Which of 15 crystals that contain hafnium has a density of 11.85 g/cm³, within 0.20 g/cm³? The density is calculated with PBEsol in Quantum ESPRESSO 7.5 for one candidate at a time.

The table lists the mean atomic mass of each candidate, known beforehand.

\begin{tabular}{lrr}
\hline
candidate & structure & mean atomic mass (u) \\
\hline
Hf3CN & R3m & 112.30 \\
HfTiS2O2 & Cmmm & 53.75 \\
HfTiO4 & C2 & 48.39 \\
HfTiN2 & R3m & 63.59 \\
HfCu2Si2 & I4/mmm & 72.35 \\
HfTi2VSi4 & Pmmm & 54.69 \\
HfCoNiSi2 & Cccm & 70.46 \\
Hf3Ti3CN5 & P2/m & 63.43 \\
Hf2Si3GeN8 & Pm & 44.71 \\
YHfCu2Si4 & P4mm & 63.35 \\
HfSiCO6 & P1 & 34.95 \\
ZrHf2Ti2N5 & Imm2 & 61.40 \\
ZrHfW2N4O4 & P1 & 63.12 \\
HfNbCrN3 & P3m1 & 60.90 \\
Zr2HfC2N & P3m1 & 66.49 \\
\hline
\end{tabular}

The choice relies on earlier results for crystals that contain hafnium: where the mean atomic mass is higher, the density is mostly higher.

Starting with HfTiO4, the calculation gives 6.34 g/cm³. Below target. HfCu2Si2, whose mean atomic mass is higher at 72.35 u, gives 8.68 g/cm³. From a straight line through the last two points, the target corresponds to a mean atomic mass of about 104.81 u. Hf3CN, at 112.30 u, comes nearest among those left and yields 13.24 g/cm³. Outcome: no match. Expected mean atomic mass: 72.35 u to 112.30 u, based on results to date and the rule guiding the search. Untried candidates in this interval: none. Closest: Hf3CN, at 13.24 g/cm³. Total: three runs.